### Adjustment of the refractive index of ScTlS2 (P6_3/mmc) by biaxial strain in the (0001) plane

The following runs, performed with PBEsol in the unnamed code, seek the biaxial strain in the (0001) plane that brings the refractive index of ScTlS2 (P6_3/mmc) to 3.066, with a tolerance of 0.004. Calculations are available only at the following settings: -1, 0, +1 and +2 %.

The search begins at +2 %, where the result is 3.011. At the extreme setting used first, the value was too low. This leaves only the settings on one side to be tried. The run at +1 % gives 3.035. A straight line through the last two runs reaches the target at about -0.3 %. The nearest available setting is 0 %, which gives 3.064. The deviation from the target is within the tolerance, and the search stops here.